# Adjustment of the biaxial strain in the (001) plane for a chosen minimum direct gap of CdF2 (rutile)

I searched for the biaxial strain in the (001) plane at which the calculated minimum direct gap of CdF2 (rutile) equals 2.726 eV within 0.004 eV. All runs used PBEsol in VASP. Only a fixed set of settings could be run, namely -2.4, -1.2, 0, +1.2 and +2.4 %.

I began at +1.2 %, which gave 2.768 eV. Too high a value and no indication of direction led to a second run, at 0 %, which yielded 2.744 eV. According to a linear estimate, the target lies at about −0.9 %. The run at −1.2 %, as close to this as the settings allow, gave 2.727 eV. Since this value lies within the tolerance, no further runs were needed, and the search took three runs in total.